Locating a target elastic constant C12 within crystals that contain lutetium

Using VASP and PBEsol, the elastic constant C12 is calculated for candidates from a set of 13 crystals that contain lutetium, one at a time, until a value within 5.0 GPa of 138.3 GPa is found.

For each candidate, the volume per atom from earlier calculations is as follows.

```
candidate,structure,volume per atom (Å³)
Sr2LuFeO6,Fm-3m,12.5
LuTlTe2,R-3m,32.0
LuIn2Ge,P4/mmm,21.6
Lu3PbC,Pm-3m,21.0
Lu2InN3,I4/mmm,12.9
LuPd2Si2,I4/mmm,16.3
LuSc3N4,P-43m,14.8
LuGaO3,cubic perovskite,10.8
Lu2Si2O7,Fd-3m,9.8
KLuTe2,R-3m,33.3
LuNiP,half-Heusler,16.2
BaNa3LuSe4,P-43m,32.6
LuGaIn2O6,P-6m2,12.8
```

The choice is guided by earlier results for crystals that contain lutetium: in these, the elastic constant C12 is mostly lower where the volume per atom is larger.

The first candidate is LuPd2Si2. Its elastic constant C12 is 89.1 GPa. Since the value falls short of the target, the search moves to a smaller volume per atom. Lu2Si2O7, at 9.8 Å³, gives 138.7 GPa. This crystal meets the criterion, which concludes the search.